Crystals that contain potassium: matching a target bulk modulus

Target: a bulk modulus of 164.12 GPa, within 6.00 GPa. The candidates are 11 crystals that contain potassium. Their bulk modulus is calculated one by one with MACE-MPA-0+D3(BJ) in MACE 0.3.16. For each candidate, the formation energy is known from previous calculations. The table collects these values.

| candidate | structure | formation energy (eV/atom) |
|---|---|---|
| KLaHf2O6 | P4/mmm | −3.5357 |
| K2PtI3Br | Amm2 | −1.1997 |
| KNaLi2Te2 | Pmma | −1.0574 |
| RbKS3 | Cmc2_1 | −0.9589 |
| RbK5Br6 | C2/m | −2.0218 |
| K2PtI2Br2 | Cmmm | −1.2557 |
| KLaHfSnO6 | P4mm | −2.9698 |
| KLiTa2O6 | Cmmm | −2.8157 |
| Rb2KNaS6 | Cm | −0.9072 |
| KLaAu4O8 | I-4 | −1.1330 |
| KHf2BiO6 | Amm2 | −2.9284 |

Earlier results cover crystals that contain potassium. In them, a lower bulk modulus usually accompanies a higher formation energy. That trend guides which candidate comes next.

1. The opening candidate is K2PtI2Br2, with a result of 11.28 GPa.
2. Too low. The next pick is KLaHfSnO6, whose formation energy is lower, at −2.9698 eV/atom. The result is 166.47 GPa.

It matches the target of 164.12 GPa. The search stops after two runs.